### Finding a crystal with a given band gap among crystals of four elements

The aim was to find, among 10 crystals of four elements, a crystal with a band gap of 0.347 eV within 0.070 eV. Calculations used rSCAN in GPAW, one candidate after another. Structural relaxation had been done with r2SCAN before these calculations.

The mean atomic mass of each candidate is known and given in the table.

| candidate | structure | mean atomic mass (u) |
|---|---|---|
| ScAlCd4O7 | P6_3/mmc | 48.7 |
| VCuBr2F | P2/m | 58.7 |
| BaTiAl2O6 | R32 | 33.5 |
| ZnIn2Te2Se2 | Fmm2 | 101.2 |
| Hg6TeSeS4 | P3m1 | 128.2 |
| TiFeBi2O6 | Amm2 | 61.8 |
| Sc3AlInN5 | Cm | 34.7 |
| BaSn2AsP | P4mm | 96.1 |
| Al2GaAsP2 | Imm2 | 43.4 |
| Li2MoGeO6 | R-3 | 27.8 |

The choice of candidates followed a trend from earlier results for crystals of four elements. In these, the band gap mostly falls as the mean atomic mass rises.

1. We began with BaTiAl2O6, which gives 1.818 eV.
2. To lower the result, we chose BaSn2AsP, whose mean atomic mass is higher (96.1 u). This gives 0.000 eV.
3. The value is too low. The next candidate, TiFeBi2O6, has a lower mean atomic mass of 61.8 u and gives 0.319 eV.

This is the crystal that was sought.